Using r2SCAN+SOC in VASP, the minimum direct gap of W2Se3S (P3m1) is calculated at several values of the biaxial strain in the (0001) plane until it comes to 1.021 eV, within 0.020 eV. All structures used here come from an earlier relaxation with PBE+D3(BJ). Only the following settings can be run: -0.75, 0, +0.75 and +1.5 %.

A first calculation at 0 % gives 1.158 eV. The result lies above the target. To find the direction, a second point is calculated at +0.75 %. It gives 1.058 eV. The last step went the right way but not far enough, so the next run is at +1.5 %, further on. It gives 0.963 eV. No available setting meets the tolerance. The target 1.021 eV falls between the results of the neighbouring settings +0.75 % and +1.5 %. Of these, +0.75 % comes closest, at 1.058 eV. Drawing a straight line between the two results, the target would be reached at about +1.04 %.

The following table sets out each of these runs in the order in which it was made.

| strain (%) | minimum direct gap (eV) |
|---|---|
| 0 | 1.158 |
| 0.75 | 1.058 |
| 1.5 | 0.963 |